This section determines the strain along [111] under uniaxial stress for which BaSnO3 (cubic perovskite) has a transverse strain of -0.231 %, with a tolerance of 0.020 %. The calculations were done with Quantum ESPRESSO at the PBEsol level. Only the settings -1, -0.5, +0.5 and +1 % can be run.

The first run, at +0.5 %, gives -0.121 %. A crystal that is stretched in one direction usually shrinks across it, and the value so far is too high. The next run accordingly uses +1 % and yields -0.236 %. This meets the target of -0.231 % within the tolerance, and the search stops here. An interpolation between the runs places the exact value of -0.231 % near +0.978 %.